Among 13 films that contain hafnium, we looked for a density of states near the Fermi level of 1.21 states/eV per atom to within 0.02 states/eV per atom, calculating one candidate at a time with r2SCAN in the unnamed code. Values of mean nearest-neighbour distance for all candidates were available from earlier calculations:

```json
[
  {"candidate": "Hf2In5(100)", "crystal structure": "P4/mbm", "film": "10.2 Å", "mean nearest-neighbour distance (Å)": 2.97},
  {"candidate": "Hf4BiAsP2(11-20)", "crystal structure": "P-6m2", "film": "5.6 Å", "mean nearest-neighbour distance (Å)": 2.54},
  {"candidate": "Hf2Au(110)", "crystal structure": "–", "film": "9 Å, Au at the surface", "mean nearest-neighbour distance (Å)": 2.88},
  {"candidate": "HfC(110)", "crystal structure": "rock salt", "film": "9.9 Å", "mean nearest-neighbour distance (Å)": 2.21},
  {"candidate": "ZrHfC2(11-20)", "crystal structure": "P-6m2", "film": "10.0 Å", "mean nearest-neighbour distance (Å)": 2.25},
  {"candidate": "HfPtGe2(100)", "crystal structure": "Pmn2_1", "film": "7.6 Å", "mean nearest-neighbour distance (Å)": 2.59},
  {"candidate": "Hf13Ti2Si10(101)", "crystal structure": "–", "film": "8 Å, Ti at the surface", "mean nearest-neighbour distance (Å)": 2.59},
  {"candidate": "HfB2(11-20)", "crystal structure": "P6/mmm", "film": "6.3 Å", "mean nearest-neighbour distance (Å)": 2.00},
  {"candidate": "HfVN2(11-20)", "crystal structure": "P-6m2", "film": "4.4 Å", "mean nearest-neighbour distance (Å)": 1.93},
  {"candidate": "Hf2CuPt(110)", "crystal structure": "P4/mmm", "film": "9.4 Å", "mean nearest-neighbour distance (Å)": 2.71},
  {"candidate": "ZrHf2TiN4(010)", "crystal structure": "C2/m", "film": "6.3 Å", "mean nearest-neighbour distance (Å)": 2.07},
  {"candidate": "Zr2HfN3(10-10)", "crystal structure": "–", "film": "8 Å, Hf at the surface", "mean nearest-neighbour distance (Å)": 2.22},
  {"candidate": "Zr3Hf4TiSi8(001)", "crystal structure": "–", "film": "12 Å, Ti at the surface", "mean nearest-neighbour distance (Å)": 2.54}
]
```

For films that contain hafnium, earlier results indicated that the density of states near the Fermi level is mostly higher where the mean nearest-neighbour distance is larger. The choice was guided by this.

The search began with Hf4BiAsP2(11-20). Its density of states near the Fermi level was 0.33 states/eV per atom. Since the result was too low, we chose Hf2Au(110), with a larger mean nearest-neighbour distance (2.88 Å). Its result was 1.21 states/eV per atom. This crystal met 1.21 states/eV per atom, which ended the search after two runs.